Task: find the biaxial strain in the (001) plane at which the volume per atom of TaNbAs2 (Imm2) reaches 17.472 Å³, within 0.040 Å³. Calculations with PBEsol in SIESTA 5.4.2 answer this. Runs are possible only at -2.4, -1.2, 0, +1.2 and +2.4 %.

A first calculation at −1.2 % returns 17.084 Å³. So far the result is too low, and stretching a crystal usually gives it more volume. That points to +1.2 %, which gives 17.485 Å³. Close enough to 17.472 Å³. The search stops after two runs. Interpolation between the runs puts exactly 17.472 Å³ at roughly +1.12 %.